Out of 15 crystals of space group I4mm we seek one whose elastic constant C12 is 88.65 GPa to within 7.00 GPa, computing the elastic constant C12 for one candidate at a time with MACE-MPA-0 in MACE 0.3.16. The mean nearest-neighbour distance of each candidate is known from earlier calculations and is listed in the table below.

```
candidate    mean nearest-neighbour distance (Å)
SrPd2AsP                                   2.633
Ta2NbSiC2                                  2.257
ZrHfTiN3                                   2.196
GdCo2SiGe                                  2.447
TaMo3Si4Ge4                                2.639
CoPdPt                                     2.631
AlBiTeO2                                   2.270
Ba3ZrHfO7                                  2.278
Hf2TiC2N                                   2.207
CuSnO2                                     2.116
CoNiPd                                     2.519
HfNbPb2O6                                  2.119
Al2NiPtRu                                  2.507
KNa2AgO2                                   2.252
Ba2Ca2BiSbS                                3.040
```

Among crystals of space group I4mm, a larger mean nearest-neighbour distance has mostly gone together with a lower elastic constant C12 in earlier results. The search uses this as a guide.

Al2NiPtRu is calculated first, and its elastic constant C12 is 187.29 GPa. The result lies above the target, which points to a larger mean nearest-neighbour distance. The next candidate is Ba2Ca2BiSbS, with 3.040 Å, and it gives 12.12 GPa. Because the last result falls short of the target, TaMo3Si4Ge4 is taken next for its smaller mean nearest-neighbour distance of 2.639 Å. Its result is 59.86 GPa. The value is too low, so the search turns to a smaller mean nearest-neighbour distance: CoNiPd, at 2.519 Å, gives 88.91 GPa. This value satisfies the tolerance, and the search among the crystals stops with this one.